# Finding the biaxial strain in the (0001) plane at which Mo2TeSe3 (P3m1) reaches a target band gap

We look for the biaxial strain in the (0001) plane that brings the band gap of Mo2TeSe3 (P3m1) to 0.51 eV (tolerance 0.01 eV), using LDA (VWN) in FLEUR MaX-R8.1. These calculations use structures relaxed earlier with PBE+D3(BJ). Runs are possible only at -1.5, -0.75, 0, +0.75 and +1.5 %.

Starting at 0 %, the calculation returns 0.53 eV.

That is too high. One run does not show which way to go, so a second run follows at +1.5 %. It gives 0.49 eV.

A straight line through the last two results puts the target at roughly +0.75 %. At +0.75 %, the nearest setting available, the value is 0.51 eV.

The result is close enough to the target of 0.51 eV. The search stops here.